For SnS2 (CdI2 type), we searched for the uniaxial strain along z yielding a volume per atom of 23.40 Å³ within 0.09 Å³, with each run calculated at the r2SCAN+rVV10 level in the unnamed plane-wave code. Runs can be carried out only at -4.68, 0, +1.34 and +3.14 %, with no intermediate settings.

The search starts at 0 % with a result of 23.07 Å³.

It is known that stretching a crystal usually gives it more volume. As the value reached so far is too low, the search moves to the side this points to, where +3.14 % gives 23.80 Å³.

From a straight line through the last two points, the target should lie at roughly +1.4 %. The run at +1.34 %, the nearest setting available, yields 23.38 Å³.

After three runs, the setting +1.34 % yields 23.38 Å³, which satisfies the target of 23.40 Å³.